Among 11 crystals of space group P4_2/mnm, one with an elastic constant C33 of 124 GPa (tolerance 9 GPa) is sought. The elastic constant C33 is calculated candidate by candidate using SevenNet-l3i5 in SevenNet 0.13.0.

Earlier calculations give the following formation energy for the candidates:

```json
[
  {"candidate": "Na3AgO3", "formation energy (eV/atom)": -0.9892},
  {"candidate": "Ta2CdO6", "formation energy (eV/atom)": -2.4627},
  {"candidate": "Ta2ZnO6", "formation energy (eV/atom)": -2.5238},
  {"candidate": "LuCo4P2", "formation energy (eV/atom)": -0.8012},
  {"candidate": "ZnBi2O6", "formation energy (eV/atom)": -0.9217},
  {"candidate": "MgBi2O6", "formation energy (eV/atom)": -1.2385},
  {"candidate": "Al3Co", "formation energy (eV/atom)": -0.4140},
  {"candidate": "Zn3Co", "formation energy (eV/atom)": -0.0715},
  {"candidate": "CuBi2O6", "formation energy (eV/atom)": -0.6963},
  {"candidate": "MgSb2O6", "formation energy (eV/atom)": -1.7577},
  {"candidate": "LuPd4P2", "formation energy (eV/atom)": -0.8074}
]
```

Earlier results for crystals of space group P4_2/mnm show that those with a higher formation energy mostly have a lower elastic constant C33, which guides the choice of candidate.

1. The search starts with LuPd4P2, which gives 141 GPa.
2. The result exceeds the target, so a crystal with a higher formation energy is needed. CuBi2O6, with −0.6963 eV/atom, gives 249 GPa.
3. Contrary to the rule of thumb, CuBi2O6 takes the value further from the target. Evidently the formation energy is not the only factor. As the result is too high, the search moves to a higher formation energy, choosing Zn3Co (−0.0715 eV/atom). This gives 114 GPa.
4. The value is below the target. The next candidate has a lower formation energy: Al3Co, at −0.4140 eV/atom, which gives 123 GPa.

This crystal is therefore the one that was looked for, and no further candidates need checking.